This entry determines, by calculations with PBEsol in VASP 6.6.1, the share of Cd replaced by Zn that brings the lattice parameter c of MgCdTe2 (R3m) to 7.907 Å within 0.010 Å. Only the settings 0, 33.3, 66.7 and 100 % may be used for the runs.

The search begins at 33.3 %, which gives 7.826 Å. With the value too low and only one run available, the direction is unknown, and a second run at 100 % returns 7.714 Å. The previous step led away from the target. Reversing direction, a run at 0 % yields 7.905 Å. This falls within the tolerance of the target, so the search ends.